## Finding the strain along [110] under uniaxial stress that sets the phonon-limited hole mobility at 300 K across the stress of AlAs (zinc blende)

The target is a phonon-limited hole mobility at 300 K across the stress of 195.18 cm²/(V s) for AlAs (zinc blende), with a tolerance of 10.00 cm²/(V s). The strain along [110] under uniaxial stress is varied, and each setting is calculated with PBEsol in Quantum ESPRESSO 7.5. For the mobility, the bands were fitted to HSE06 in VASP, and the electron–phonon couplings come from a GGA in Quantum ESPRESSO. Only the values -3, -1.5, 0, +1.5 and +3 % can be sampled in the calculations.

A first run at -1.5 % yields 159.92 cm²/(V s). The value is too low. A second run, at +1.5 %, is needed to see which way to go. It gives 317.35 cm²/(V s). The target lies between the results at -1.5 % and +1.5 %. The next run is at 0 %, between the two. It gives 188.47 cm²/(V s). This result lies close enough to the target of 195.18 cm²/(V s). The search stops after three runs.

For reference, every run is listed below in the order it was made.

\begin{tabular}{lr}
\hline
strain (\%) & phonon-limited hole mobility at 300 K across the stress (cm²/(V s)) \\
\hline
-1.5 & 159.92 \\
1.5 & 317.35 \\
0 & 188.47 \\
\hline
\end{tabular}